Which of these 10 crystals that contain tellurium has a band gap of 0.97 eV, within 0.07 eV? We calculate the band gap one candidate at a time, using PBE in GPAW 26.7.0. The candidates and their formation energy, as found in earlier calculations, are as follows.

| candidate | formation energy (eV/atom) |
|---|---|
| Ge2Sn4Te5Se (P3m1) | −0.2302 |
| Zn5Te2SeS2 (C222) | −0.6193 |
| LiSbTeSe (P3m1) | −0.5219 |
| Na2ZnTe2 (P2_1/c) | −0.7361 |
| NbBiTe5 (Pm) | 0.0394 |
| NiPdTeSe (P3m1) | −0.2407 |
| K2Te (antifluorite) | −1.0311 |
| ScGe2Sb3Te4Se4 (C222) | −0.2721 |
| ScSbTe3 (Cc) | −0.5238 |
| MgTe (rock salt) | −0.8143 |

Guide for the choice: among crystals that contain tellurium, a higher formation energy has mostly come with a smaller band gap in earlier results.

We start with Ge2Sn4Te5Se. Result: 0.36 eV. The value falls short. A crystal with a lower formation energy should help. LiSbTeSe, at −0.5219 eV/atom, gives 0.75 eV. Linear estimate from the last two results: formation energy near −0.6864 eV/atom. Closest remaining candidate: Na2ZnTe2, at −0.7361 eV/atom. Result: 1.71 eV. The last two results, on a straight line, point to a formation energy of about −0.5710 eV/atom. ScSbTe3 (−0.5238 eV/atom) is nearest and gives 0.56 eV. By a straight line through the last two results, the target lies near −0.5995 eV/atom in formation energy. Zn5Te2SeS2 is closest at −0.6193 eV/atom. It gives 0.96 eV. This is the crystal in question, and the search is done.